This run series determines the pressure at which the change in volume per atom of NaCoO2 (R-3m) reaches -11.1 %, within 0.4 %. Each run is a revPBE calculation in GPAW. The available settings are limited to 5, 10, 15 and 20 GPa.

The search starts at 5 GPa. The result is -3.5 %. The first run used the setting at one end of the range, and its value is too high. Only settings on one side of it remain. The next run uses 10 GPa. It gives -6.4 %. A straight line through the last two runs reaches the target at about 18.1 GPa. The nearest available setting is 20 GPa. The run at 20 GPa gives -11.1 %. This meets the tolerance. The workflow ends the search.